GFN1-xTB calculations in tblite, one candidate at a time, are used to find which of 10 crystals of space group P3m1 that contain arsenic has a longitudinal speed of sound of 4.75 km/s to within 0.07 km/s. Earlier calculations give the mean nearest-neighbour distance of each candidate:

| candidate | mean nearest-neighbour distance (Å) |
|---|---|
| Al5GaAs3P3 | 2.40 |
| Al3As2P | 2.39 |
| In2AsP | 2.59 |
| AlGa5As5P | 2.46 |
| GaInAsP3 | 2.39 |
| Al3AsP2 | 2.39 |
| AlGa5As6 | 2.48 |
| In4As3P | 2.61 |
| GaAlAs2 | 2.44 |
| AlIn2AsP2 | 2.49 |

The choice of candidates follows a trend seen earlier for crystals of space group P3m1 that contain arsenic. Those with a larger mean nearest-neighbour distance mostly have a lower longitudinal speed of sound. The first candidate is Al3As2P. Its longitudinal speed of sound comes out as 5.71 km/s. Above target. Next is AlGa5As6, with a larger mean nearest-neighbour distance of 2.48 Å: 4.12 km/s. A linear estimate puts the target at a mean nearest-neighbour distance of about 2.44 Å. GaAlAs2 comes nearest with 2.44 Å and yields 4.73 km/s. This crystal is the one that was looked for, and the search ends.